# Finding the pressure at which GaIn4As5 (R3m) attains a chosen lattice parameter c

I sought the pressure at which the lattice parameter c of GaIn4As5 (R3m) reaches 51.5707 Å within 0.0900 Å, using PET-MAD-S 1.6 calculations in UPET 0.3.1. Calculations can be carried out only at the following settings: 0, 1, 2 and 4 GPa.

The first run, at 2 GPa, gave 51.7831 Å. The value obtained so far was too high. Since pressure usually shortens the lattice parameters, I chose 4 GPa as the next setting, which gave 51.3303 Å. Neither 2 GPa nor 4 GPa brought the result within the tolerance, although these adjacent settings bracket the target of 51.5707 Å. The best of the two is 2 GPa, at 51.7831 Å. By linear interpolation, the target would be met at approximately 2.9 GPa.